**Exercise: the biaxial strain in the (010) plane that gives Ga2O3 (C2/m) a chosen maximum zone-centre phonon frequency without LO shift**

The maximum zone-centre phonon frequency without LO shift of Ga2O3 (C2/m) is to reach 759 cm⁻¹, within 4 cm⁻¹, by a suitable choice of biaxial strain in the (010) plane. Calculations with PBEsol in the unnamed plane-wave code find it. The search is restricted to -1.5, 0, +1.5 and +3 %, since no other settings can be run.

The first run, at +1.5 %, gives 710 cm⁻¹. This is too low, and one run cannot show which way to go, so a second run is made at 0 %. It gives 734 cm⁻¹.

A straight line through the last two runs reaches the target at about -1.6 %. The nearest available setting is -1.5 %, which gives 758 cm⁻¹. This is within the tolerance, and the search stops here, after three runs.